# Which of the crystals of three elements has the maximum zone-centre phonon frequency without LO shift we want?

The task is to find, among 11 crystals of three elements, a crystal whose maximum zone-centre phonon frequency without LO shift is 550 cm⁻¹ within 20 cm⁻¹. I run PET-OMAD-S in UPET 0.3.1 for one candidate after another.

Before starting, I list the mean nearest-neighbour distance of the candidates, which earlier calculations have already provided.

| candidate | structure | mean nearest-neighbour distance (Å) |
|---|---|---|
| TiTaCu2 | Pmmm | 2.670 |
| TiZnIr2 | Heusler | 2.620 |
| Y5GaN6 | P-6m2 | 2.253 |
| Be5CdSe6 | P3m1 | 2.250 |
| LiAlS2 | I-42d | 2.299 |
| Ge2Pb5C3 | R3m | 2.451 |
| CdHg2S3 | Cm | 2.532 |
| SrHfO3 | cubic perovskite | 2.218 |
| LiBeSb | P4/nmm | 2.620 |
| Al2CuAg | P-3m1 | 2.492 |
| NaMo3O9 | P6/mmm | 1.966 |

For crystals of three elements, a larger mean nearest-neighbour distance has mostly gone with a lower maximum zone-centre phonon frequency without LO shift in earlier results, and this guides my choice.

The first candidate is TiTaCu2, and its maximum zone-centre phonon frequency without LO shift comes out as 255 cm⁻¹. Since the value is too low, I move to LiAlS2, whose mean nearest-neighbour distance is smaller at 2.299 Å. The result is 430 cm⁻¹. From a linear estimate through the last two results, I expect the target near a mean nearest-neighbour distance of 2.045 Å. The closest remaining candidate is NaMo3O9, at 1.966 Å. It yields 838 cm⁻¹. By a straight line through the two latest results, the target should lie at a mean nearest-neighbour distance near 2.201 Å. The remaining crystal closest to this is SrHfO3 (2.218 Å). Its result is 578 cm⁻¹. I draw a straight line through the last two points and read off a mean nearest-neighbour distance of about 2.245 Å. Among those left, Be5CdSe6 (2.250 Å) is nearest, and I get 561 cm⁻¹. It matches the target of 550 cm⁻¹ within the tolerance, so this is the crystal I was looking for.